## Looking through crystals of space group Pmm2 that contain sulfur for a set formation energy

The task is to find, among 14 crystals of space group Pmm2 that contain sulfur, one with a formation energy of −0.550 eV/atom, give or take 0.030 eV/atom. Each candidate is calculated in turn with LDA in CP2K 2026.2.

Previous work has computed the mean nearest-neighbour distance for each candidate. The table collects these values.

```
candidate	mean nearest-neighbour distance (Å)
ZnCdSeS	2.4006
CdHgSeS	2.5478
TiSiS2	2.4251
Cr4S3Br4O	2.3063
Cd4TeS3	2.5484
Zn3HgTe3S	2.4819
Mg6Te2SeS3	2.5347
ZnHgTeS	2.4663
Cd4TeSeS2	2.5730
MgMnSeS	2.4232
CdPbSeS	2.6208
Cr4S3I4O	2.3782
CdHgTeS	2.6074
MgZnSeS	2.3843
```

Earlier results for crystals of space group Pmm2 that contain sulfur show a pattern. Those with a larger mean nearest-neighbour distance mostly have a higher formation energy. That helps steer the search.

We start with Mg6Te2SeS3. The calculation gives −1.149 eV/atom.

The result falls short. We turn to a crystal with a larger mean nearest-neighbour distance: CdHgTeS, at 2.6074 Å. Its result is −0.328 eV/atom.

A straight line through the last two results puts the target at a mean nearest-neighbour distance of about 2.5877 Å. Of the candidates left, Cd4TeSeS2 comes nearest, at 2.5730 Å. It gives −0.536 eV/atom.

This crystal matches −0.550 eV/atom closely enough. The search is over.